Out of 13 crystals that contain niobium, which one has a density of 11.0 g/cm³ (within 0.3 g/cm³)? To find out, we calculated the density for the candidates one after the other, using SevenNet-0 in SevenNet 0.13.0.

Here is the mean atomic mass of each candidate, which is known before the search starts.

```
candidate      structure  mean atomic mass (u)
TiNbC               P3m1                 50.93
Li2TaNb3In2N8       C222                 50.95
TaNb2VO10             Pm                 41.26
Ti2Ta2NbC5          C2/m                 61.06
Nb2Mn3Mo            R-3m                 74.43
NbPt2Mo5           P-4m2                120.35
Nb2CrFe           P4/mmm                 73.41
Mg2ScNbO6           Pmm2                 28.25
Nb3Ir              Pm-3n                117.73
NbVSi4              C2/m                 42.70
Ti2NbVO8            Pmmm                 30.63
NbRe2Mo             C2/m                140.32
NbWSi2            Pmc2_1                 83.23
```

Previous results for crystals that contain niobium suggest that the mean atomic mass and the density tend to rise together: a higher mean atomic mass mostly means a higher density. We let this guide our choice. We started with NbPt2Mo5, which gives 12.3 g/cm³. Since this is too high, the next candidate should have a lower mean atomic mass. We chose NbWSi2 (83.23 u) and got 9.2 g/cm³. A straight line through the last two results puts the target at a mean atomic mass of about 104.78 u. Of the candidates left, Nb3Ir comes nearest (117.73 u), and it gives 11.2 g/cm³. The result for Nb3Ir, 11.2 g/cm³, is within the tolerance, so Nb3Ir is our answer. The search took three runs.